The question is which of the 14 point defects in crystals that contain bromine reaches a change in volume per atom of -1.804 % within 0.200 %. Each candidate gets its own calculation with PET-OMat-S+D3(BJ) in UPET 0.3.1.

Earlier calculations give the distance to the site's neighbours for each candidate. They are listed below.

| candidate | crystal structure | defect | mean distance to neighbours (Å) |
|---|---|---|---|
| SbBr3 | R-3 | Pb-doped, cell of 32 atoms | 3.011 |
| Mg2IBr3 | P3m1 | Au-doped, cell of 24 atoms | 2.789 |
| BiSbSe2Br2 | P2_1/m | S-doped, cell of 24 atoms | 2.628 |
| MgCdI2Br2 | Pmm2 | Te-doped, cell of 24 atoms | 2.745 |
| Ag3Br2Cl | P-3m1 | Hg-doped, cell of 24 atoms | 2.970 |
| NaBr | rock salt | Pb-doped, cell of 32 atoms | 3.048 |
| In2PBr | Pmn2_1 | Te-doped, cell of 32 atoms | 2.783 |
| Rb3BrCl2 | P-6m2 | Se-doped, cell of 24 atoms | 3.405 |
| ZrHfBr8 | P2 | S-doped, cell of 40 atoms | 2.248 |
| Bi2BrClO2 | P4mm | Hf-doped, cell of 24 atoms | 2.086 |
| BiBr3 | P-31m | 8.33% Te | 3.048 |
| BiSbBr6 | R3 | Si-doped, cell of 32 atoms | 2.444 |
| MoTe4Br | P-1 | Bi-doped, cell of 24 atoms | 2.960 |
| SiPBr | Ima2 | Te-doped, cell of 30 atoms | 2.546 |

Among point defects in crystals that contain bromine, those with a larger distance to the site's neighbours mostly have a larger change in volume per atom. Earlier results show this. The search uses it.

The search starts with S-doped BiSbSe2Br2. The result is -0.964 %. Since this exceeds the target, the search moves to a smaller distance to the site's neighbours. Te-doped SiPBr has 2.546 Å and gives -0.275 %. The result for Te-doped SiPBr moved away from the target, against the rule of thumb. So the distance to the site's neighbours is not all that counts. The search goes on. Since the result lies above the target, the next candidate should have a smaller distance to the site's neighbours. The choice is S-doped ZrHfBr8 (2.248 Å), giving -0.220 %. S-doped ZrHfBr8 moved the result the wrong way despite its distance to the site's neighbours. The distance to the site's neighbours does not decide everything. The search continues. Since the value is too high, Hf-doped Bi2BrClO2 is chosen next for its smaller distance to the site's neighbours, 2.086 Å. It gives -1.748 %. Its value meets the target of -1.804 %. This is the crystal that was looked for.